## Finding the thickness of a film with (0001) faces that gives Ni3S2 (R32) a chosen mean nearest-neighbour distance

Our goal: tune the thickness of a film with (0001) faces until the mean nearest-neighbour distance of Ni3S2 (R32) comes to 2.1912 Å, to within 0.0006 Å. Each run is a PBEsol calculation done in VASP 6.6.1. Keep in mind that runs are possible only at 7, 9.3, 11.7 and 14 Å, and at no other setting.

A first run at 7 Å gives 2.1872 Å.

Since the first run sat at one end of the range and its value was already too low, there is only one direction left to go. So we move to 11.7 Å, which gives 2.1959 Å.

Since the results at 7 Å and 11.7 Å fall on opposite sides of the target, we go to 9.3 Å, between the two. That gives 2.1911 Å.

That falls within the tolerance, so we are done.